# Tuning the density of states near the Fermi level of GeSn (zinc blende) by share of Sn replaced by In

We seek the share of Sn replaced by In that brings the density of states near the Fermi level of GeSn (zinc blende) to 0.173 states/eV per atom. The tolerance is 0.010 states/eV per atom. Calculations use LDA in the unnamed plane-wave code. Calculations are available only at 0, 6.25, 12.5 and 25 %.

Run one uses 25 % and gives 0.299 states/eV per atom. The search began at an end of the available settings. That result exceeds the target. The next candidate is 6.25 %, on the only side left. It yields 0.117 states/eV per atom. A linear estimate from the last two runs gives about 12.0 %. We run at 12.5 %, the closest setting, and obtain 0.172 states/eV per atom. The result lies within the tolerance. The search ends after three runs.